The target is a mean nearest-neighbour distance of 1.7932 Å within 0.0300 Å. Candidates are 11 crystals that contain aluminium, calculated successively with PBEsol in Quantum ESPRESSO.

Known values of mean atomic mass for all candidates are given below.

```
candidate,structure,mean atomic mass (u)
AlGa3In2Sb6,P3m1,100
Ta6AlPt,Pm-3,163
Al3Ni2,R-3m,40
Al4AsP3,R3m,34
Ti2Al3N3O4,I-4m2,24
Al7GaN8,P3m1,23
AlB3P2N2,R3m,19
TaAlSe4,I4_1md,87
Ta2AlRhO8,Imm2,52
TiTaAl2,Pmmm,71
Al2PdO4,spinel,32
```

Earlier results show that crystals that contain aluminium with a higher mean atomic mass mostly have a larger mean nearest-neighbour distance. The selection follows this trend.

TiTaAl2 is tried first, with a mean nearest-neighbour distance of 2.7885 Å. This is too high, so a crystal with a lower mean atomic mass follows: AlB3P2N2 (19 u), giving 1.7939 Å. The search stops here: this is the crystal sought.